Among 14 crystals of space group P2/c, one with a density of 4.780 g/cm³ (tolerance 0.100 g/cm³) is sought. Candidates are calculated one after the other with PET-OMAD-S in UPET 0.3.1. The mean atomic mass of each candidate is already known and is listed in the following table.

```
candidate,mean atomic mass (u)
SiGeO4,27.45
MgWO4,45.36
YTaSe4,97.62
ZnWSe4,94.18
TiTaSi4,56.86
Ti2Si3Ge,42.10
NbInO4,45.29
LuNbO4,55.31
ZnPdPb8,182.94
NbAlO4,30.65
ScNbO4,33.64
Al3Ag,47.20
YTaO4,55.64
CsKPtC2,78.22
```

Among crystals of space group P2/c, a higher mean atomic mass has mostly gone together with a higher density in earlier results. The search uses this as a guide.

We start with Ti2Si3Ge, which gives 4.920 g/cm³.

That is above the target, so we choose ScNbO4, whose mean atomic mass of 33.64 u is lower. It gives 4.853 g/cm³.

This crystal therefore meets the requirement, which completes the search.